### SiC (wurtzite): setting the lattice parameter a by share of C replaced by Ge

We look for the share of C replaced by Ge that brings the lattice parameter a of SiC (wurtzite) to 3.74 Å (tolerance 0.04 Å), calculating with r2SCAN in VASP. Only the settings 0, 33.3, 66.7, 83.3 and 100 % are available for runs.

Starting at 100 %, the result is 3.90 Å. 83.3 % is tried next and gives 3.76 Å. It was the only direction left, because the first run used an extreme setting and its value was too high. The run at 83.3 % gives 3.76 Å, which meets the target of 3.74 Å. In total this needed two runs.